Adjusting the share of N replaced by C to obtain the required bulk modulus in Ta2N (P-31m)

The question addressed here is which share of N replaced by C gives Ta2N (P-31m) a bulk modulus of 280.0 GPa, to within 0.7 GPa. Runs are carried out with PBE in the unnamed plane-wave code. It should be borne in mind that the workflow permits runs at 0, 33.3, 66.7 and 100 % alone.

Run one is made at 0 % and gives 283.4 GPa.

The first run was made at one end of the range of settings, and its value came out too high. Only settings on one side of it therefore remain, so 66.7 % was run next, giving 274.5 GPa.

On a linear estimate from the two most recent runs, the target lies near 25 %. A run at 33.3 %, the nearest available setting, gives 279.6 GPa.

That lies within tolerance of the target of 280.0 GPa, and the search stops after three runs.